**Searching point defects in crystals that contain cobalt for a target substitution energy**

We are looking for a crystal among 12 point defects in crystals that contain cobalt whose substitution energy is -1.22 eV, give or take 0.10 eV. Each candidate is calculated separately with r2SCAN+rVV10 in the unnamed plane-wave code. Earlier calculations give the change in volume per atom for each of the candidates, as listed below.

| candidate | crystal structure | defect | change in volume (%) |
|---|---|---|---|
| TaAlCoRu | P4mm | Au-doped, cell of 32 atoms | 0.92 |
| Co3W | P6_3/mmc | Ti-doped, cell of 24 atoms | -0.54 |
| Co | hcp | Ir-doped, cell of 36 atoms | 1.43 |
| Hf4Co7Ge6 | Im-3m | Ni-doped, cell of 34 atoms | 0.42 |
| Al4CoNi3 | P4/mmm | Fe-doped, cell of 64 atoms | 0.04 |
| Al3CoNi2 | P-3m1 | Sn-doped, cell of 36 atoms | 1.77 |
| MnCo2Si | Heusler | Sb-doped, cell of 32 atoms | 2.74 |
| AlFeCo2 | Heusler | Ga-doped, cell of 32 atoms | 0.06 |
| CoCuSn4 | P4/mmm | Fe-doped, cell of 24 atoms | -1.86 |
| CoPdO2 | R-3m | Al-doped, cell of 28 atoms | 0.15 |
| CoSi2 | fluorite | Ge-doped, cell of 24 atoms | 3.65 |
| Al3Co | P4/mmm | Mn-doped, cell of 32 atoms | 1.06 |

The choice is guided by what earlier results show for point defects in crystals that contain cobalt: where the change in volume per atom is larger, the substitution energy is mostly higher as well.

1. Our first candidate, Sn-doped Al3CoNi2, gives a substitution energy of 1.70 eV.
2. The value is above the target, so we go to a smaller change in volume per atom. Ti-doped Co3W, with -0.54 %, gives -1.19 eV.

This is the crystal we were looking for, so the search stops here.